Calculations with HSE06@PBE in GPAW 26.7.0 are used to find a suitable shear strain between [11-20] and [1-100] for CsCdBr3 (P6_3/mmc). The target is a minimum direct gap of 3.99 eV. The tolerance is 0.01 eV. The calculations start from structures that had already been relaxed with PBEsol. The available settings are limited to 0, +1.8, +3.6 and +5.4 %.

The search starts at 0 %. The result is 4.03 eV. The first run used the setting at one end of the range, and its value is too high. Only settings on one side of it remain. The next run uses +1.8 %. It gives 3.99 eV. This meets the tolerance. The workflow ends the search.